We searched 10 crystals of space group P4/mmm for a density of states near the Fermi level of 0.380 states/eV per atom (tolerance 0.030 states/eV per atom), calculating one candidate after another with r2SCAN in Quantum ESPRESSO. Before the calculations, the structures were relaxed using PBEsol.

For all candidates the mean atomic mass is already available:

```
candidate	mean atomic mass (u)
MnCo2Ni2W5	120.9
CoPt	127.0
AgMo3	98.9
Fe2CoRh	68.4
Hf2VRh	127.7
Hf2CN	95.7
WMo3	117.9
TaCrN2	65.2
Y2PCl3	52.5
NbW3	161.1
```

For crystals of space group P4/mmm, earlier results show that a higher mean atomic mass mostly goes with a higher density of states near the Fermi level. The choice of candidate follows this.

First up is MnCo2Ni2W5: its density of states near the Fermi level comes out at 1.141 states/eV per atom.

Too high. A lower mean atomic mass should help, so Y2PCl3 (52.5 u) comes next, giving 0.165 states/eV per atom.

A linear estimate from the last two points suggests a mean atomic mass near 67.6 u. The closest remaining candidate is Fe2CoRh, at 68.4 u, giving 0.467 states/eV per atom.

From the last two runs, a linear estimate points to a mean atomic mass of about 63.8 u. TaCrN2, with 65.2 u, is closest among the rest and yields 0.361 states/eV per atom.

This meets the target of 0.380 states/eV per atom, so it is the crystal in question.